Searching crystals of space group Fm-3m for a given density

The aim is to find, among 12 crystals of space group Fm-3m, a crystal whose density is 3.9 g/cm³ to within 0.3 g/cm³. Candidates were calculated one after another using PBEsol in VASP 6.6.1.

The known mean atomic masses of the candidates are as follows.

```
candidate   mean atomic mass (u)
InW3                         167
Na2LiScF6                     21
Sr2YVO6                       41
Ti2SnPbO6                     52
Li2NbVO6                      25
RuPb2BiO6                     82
Ti2GeSnO6                     38
DyTl2CuCl6                    85
Ni7Pd                         65
Ba6GeO8                       68
Li3As                         24
Cs2AgAsCl6                    66
```

The selection is guided by earlier results for crystals of space group Fm-3m: in these, a higher mean atomic mass mostly goes with a higher density.

The search begins with Ni7Pd, which gives 9.8 g/cm³. The next candidate is Na2LiScF6, selected for its lower mean atomic mass of 21 u, since the previous value was too high. Its result is 2.8 g/cm³. Linear estimate from the last two results: a mean atomic mass of about 28 u. The closest remaining candidate is Li2NbVO6, at 25 u. It gives 3.8 g/cm³. This is the crystal that was looked for, and the search concludes after three runs.